The aim was to find, among 13 crystals that contain titanium, a crystal whose volume per atom is 16.8 Å³ to within 0.2 Å³. Each candidate was calculated separately using r2SCAN in GPAW 26.7.0. The mean atomic mass of each candidate is already known and is listed below.

\begin{tabular}{lrr}
\hline
candidate & structure & mean atomic mass (u) \\
\hline
Ti3NiSi4 & Pm & 39.33 \\
TiPtSi & half-Heusler & 90.34 \\
TiTaSi4 & P2\_1/m & 56.86 \\
HfTiSn2O8 & Imm2 & 49.31 \\
ZrTiSiGe & Pm & 59.95 \\
TiAl6W & C2/m & 49.20 \\
Hf2TiIrSi4 & Pm & 88.68 \\
TiTaSiGe & Pmmm & 82.38 \\
ScTi2AuO6 & I-42m & 43.37 \\
TiSi & CsCl type & 37.98 \\
ZrTiNb4Si12 & P2 & 47.10 \\
TiMoSiC & R3m & 45.98 \\
La2TiRuO6 & P4/mmm & 52.28 \\
\hline
\end{tabular}

Among crystals that contain titanium, a higher mean atomic mass has generally gone together with a larger volume per atom in earlier results. The selection here is guided accordingly. The calculation for TiTaSi4, the first candidate, gives 14.6 Å³. Too low, so TiTaSiGe was next, as its mean atomic mass of 82.38 u is higher. The result was 15.7 Å³. The value is too low. Moving to a higher mean atomic mass, the next candidate was TiPtSi, with 90.34 u, and it gave 16.9 Å³. The result agrees with 16.8 Å³, which identifies this crystal as the one sought.